The volume per atom of Ba4Sn5PbO15 (P4/mmm) as a function of the biaxial strain in the (001) plane

The aim of this part is to find the biaxial strain in the (001) plane at which the volume per atom of Ba4Sn5PbO15 (P4/mmm) reaches 13.746 Å³, to within 0.040 Å³, using PET-OMAD-S calculations in UPET. Only the settings -2, -1, 0, +1 and +2 % were available for the runs.

I started with a run at 0 %, which gives 13.942 Å³. It is known that stretching a crystal usually gives it more volume. As the current value was too high, this pointed towards -2 %, and that run returned 13.565 Å³. The last two runs give a straight line that meets the target at roughly -1.0 %, and the run at the closest available setting, -1 %, gives 13.751 Å³. Since this result lies within the tolerance, the search was complete after three runs.